Candidates from a set of 11 crystals that contain palladium are calculated in turn, with PBEsol in VASP 6.6.1, until one has a formation energy within 0.0100 eV/atom of -0.1637 eV/atom. The volume per atom of each candidate is known from earlier calculations and is listed below.

```
candidate       structure  volume per atom (Å³)
Zr3Cu4Pd            Im-3m                 15.80
Fe3Pd4Pt           P4/mmm                 13.68
CdPdP4                 Pc                 17.83
AuPd3                Pmm2                 15.20
Zr6ZnPd              Pm-3                 19.86
V2FeCoNi6Pd6        I-42m                 12.36
CuPd3                Cmmm                 13.84
InCo3Cu3Ag3Pd2       P3m1                 15.19
Co3Pd                R-3m                 11.62
Pd2SiGe            Pmc2_1                 15.19
Ni5Pd3               P2/m                 12.09
```

The choice is guided by earlier results for crystals that contain palladium. In these, a larger volume per atom mostly accompanies a lower formation energy.

V2FeCoNi6Pd6 is calculated first and gives a formation energy of -0.0838 eV/atom. A value above the target calls for a larger volume per atom. The choice is CuPd3, whose volume per atom is 13.84 Å³, and its result is -0.0555 eV/atom. The rule of thumb fails for CuPd3, whose result moved away from the target. The volume per atom is therefore only a partial guide, and the search continues. To bring the value down, a candidate with a larger volume per atom is taken: InCo3Cu3Ag3Pd2, at 15.19 Å³. The result is 0.1941 eV/atom. The value for InCo3Cu3Ag3Pd2 went against the rule of thumb, away from the target. This shows that the volume per atom does not account for everything. The search carries on. A value above the target calls for a larger volume per atom. The choice is Zr6ZnPd, whose volume per atom is 19.86 Å³, and its result is -0.2322 eV/atom. A value below the target calls for a smaller volume per atom. The choice is CdPdP4, whose volume per atom is 17.83 Å³, and its result is -0.1702 eV/atom. This is the crystal sought. The search ends after five runs.